### Matching a required band gap within crystals of space group I-4m2

Sought: one of 8 crystals of space group I-4m2 with a band gap of 1.233 eV, within 0.100 eV. Candidates are calculated one at a time with MS0 in VASP 6.6.1.

The table gives the volume per atom of every candidate from earlier calculations.

| candidate | volume per atom (Å³) |
|---|---|
| TiSnO4 | 12.743 |
| Al2AgAsSe2 | 24.136 |
| ZrTiO4 | 12.953 |
| Sc2AgAsSe2 | 28.099 |
| TiSiO4 | 10.115 |
| In2AgAsSe2 | 28.307 |
| TiVO4 | 11.169 |
| TiGeO4 | 11.061 |

Among crystals of space group I-4m2, those with a larger volume per atom have mostly had a smaller band gap in earlier results, and the search uses this. The first candidate is TiSnO4, with a band gap of 2.915 eV. Too high. Next is a crystal with a larger volume per atom: Sc2AgAsSe2, at 28.099 Å³. It gives 1.259 eV. This is within the tolerance, and the search stops at this crystal after two runs.